The strain along [001] under uniaxial stress at which MgCu2 (cubic Laves) attains a chosen mean nearest-neighbour distance

For MgCu2 (cubic Laves), we searched for the strain along [001] under uniaxial stress that brings the mean nearest-neighbour distance to 2.578 Å, allowing a deviation of 0.002 Å, using r2SCAN as implemented in the unnamed plane-wave code. Runs are available at 0, +1.5, +3 and +4.5 % and at no other settings.

At 0 %, the starting point, the result is 2.602 Å. Because the first run was already at a limit of the range and came out too high, the remaining choices all fall on one side. +3 % was next in line and produced 2.579 Å. That result lies within the tolerance, and no further runs were needed. The search took two runs in total.